Goal: a density of 7.162 g/cm³ for Nb3WO8 (Cmmm), within 0.020 g/cm³, by choice of pressure. The runs are done with r2SCAN in VASP. The choice of settings is limited to 0, 3, 6, 9 and 12 GPa.

At 0 GPa, the first calculation yields 7.018 g/cm³.

The value so far is too low. Since pressure raises the density, the next run uses 6 GPa. It gives 7.174 g/cm³. This falls within the tolerance. The search is complete after two runs.